# Search for the share of As replaced by Sb that gives Al3GaAs3P (Pm) a target lattice parameter a

The question is at which share of As replaced by Sb the lattice parameter a of Al3GaAs3P (Pm) reaches 6.7885 Å, within 0.0200 Å. Calculations with PET-OMAD-S in UPET answer it. Only the settings 0, 33.3, 66.7 and 100 % are available for runs.

The first setting is 33.3 %. It yields 6.6538 Å.

The value is too low. A single run cannot show the direction. So a second run is made at 100 %, giving 6.9191 Å.

A linear estimate from the last two runs gives about 67 %. The closest setting available is 66.7 %. The run there gives 6.7881 Å.

This matches the target of 6.7885 Å closely enough. The search ends.